### Searching among crystals that contain molybdenum for a prescribed minimum direct gap

Which of 10 crystals that contain molybdenum has a minimum direct gap of 4.0 eV, within 0.1 eV, is examined here with HSE06@PBE in GPAW, the minimum direct gap being calculated for one candidate at a time. The crystal structures had previously been relaxed with r2SCAN. The table below lists the known mean atomic mass of each candidate.

| candidate | mean atomic mass (u) |
|---|---|
| Ta2MoO8 (Cmm2) | 53 |
| BaMoS4 (I4_1/a) | 60 |
| W2MoO9 (P-3m1) | 51 |
| Sr2CaMoO6 (Fm-3m) | 41 |
| BaMoSe4 (I4_1/a) | 92 |
| MoTeO6 (P4/mbm) | 40 |
| WMoO6 (P2_1) | 47 |
| AlAgMo2O8 (P2/c) | 38 |
| Na4WMoO8 (F-43m) | 36 |
| WMoO6 (Pc) | 47 |

The choice of candidates was guided by earlier results for crystals that contain molybdenum, according to which those with a higher mean atomic mass mostly show a smaller minimum direct gap. The first candidate is WMoO6 (P2_1), for which a minimum direct gap of 3.1 eV is obtained. The result lies below the target. Accordingly, Na4WMoO8, whose mean atomic mass of 36 u is lower, is calculated next and gives 6.4 eV. This result is too high, so a crystal with a higher mean atomic mass is taken next: Sr2CaMoO6, with a mean atomic mass of 41 u. It gives 4.0 eV. The target of 4.0 eV is reached within the tolerance, and the search was completed after three runs with this crystal.